# Locating a target value of ionisation energy among sheets that contain zinc

The aim of this search is to identify, among 14 sheets that contain zinc, one whose ionisation energy equals 7.924 eV to within 0.100 eV. Each candidate was calculated individually with GPAW 26.7.0 at the PBE level. The following table lists, for each candidate, the band gap established in earlier calculations.

| candidate | band gap (eV) |
|---|---|
| ZnGa2Se4 | 0.3 |
| Zn3GeTeSe2S | 1.3 |
| Zn2CdHgCl8 | 2.8 |
| ZnCdI4 | 2.2 |
| ZnCd2Cl6 | 4.0 |
| ZnSe | 0.2 |
| ZnSiBr6 | 2.3 |
| ZnS | 2.5 |
| ZnGeI6 | 0.4 |
| Zn3SiGe2Cl18 | 2.4 |
| ZnO | 0.7 |
| ZnGeBr6 | 1.5 |
| ZnSn2O3 | 2.0 |
| ZnSnI4 | 1.6 |

Earlier results for sheets that contain zinc show that those with a larger band gap mostly have a higher ionisation energy, and this trend was used to guide the choice of candidates.

The calculation for ZnSiBr6, the first candidate, gives 6.843 eV.

As the result falls short of the target, we turned to Zn2CdHgCl8, whose band gap is larger (2.8 eV). The calculated value is 7.583 eV.

The result is under the target, so we moved to ZnCd2Cl6, a crystal with a larger band gap (4.0 eV). Its value is 7.934 eV.

This crystal meets the requirement, and no further candidates were examined.